Which crystal has a mean nearest-neighbour distance of 2.48 Å, within 0.03 Å? There are 11 crystals of two elements to choose from. We calculate the mean nearest-neighbour distance for one at a time, with r2SCAN+D3(BJ) in GPAW. Each candidate comes with a known mean atomic mass, shown in the table.

```
candidate            mean atomic mass (u)
SnS2 (I-42d)                           61
MgSe2 (Pa-3)                           61
BeSe (zinc blende)                     44
PI3 (R-3)                             103
PbI2 (P3m1)                           154
Li2O (antifluorite)                    10
LiAu (CsCl type)                      102
GaN (wurtzite)                         42
Mg2C (antifluorite)                    20
ZnAl (WC type)                         46
BeTe (zinc blende)                     68
```

Earlier results for crystals of two elements show that those with a higher mean atomic mass mostly have a larger mean nearest-neighbour distance. We use this to choose the next candidate. Start with BeTe. Its mean nearest-neighbour distance is 2.43 Å. The value is below the target. The next candidate should have a higher mean atomic mass. We take PI3, whose mean atomic mass is 103 u. The result is 2.50 Å. This crystal meets the target of 2.48 Å. We stop after two runs.